It is to be determined at which strain along [100] under uniaxial stress a volume per atom of 11.686 Å³ ± 0.010 Å³ is obtained for Al2CoNi (P2_1). EAM calculations are run in LAMMPS for this. No settings other than -3, -2, -1 and 0 % are accessible for the runs.

The first run is made at 0 %, and 11.710 Å³ is obtained. It is known that stretching a crystal usually gives it more volume. With the current value too high, the search was therefore moved to −1 %, which gave 11.652 Å³. The target of 11.686 Å³ could not be met within the tolerance. It lies between the results for −1 % and 0 %, two neighbouring settings, of which 0 % comes closer with 11.710 Å³. Interpolating linearly between the two results, 11.686 Å³ is reached at about −0.4 %.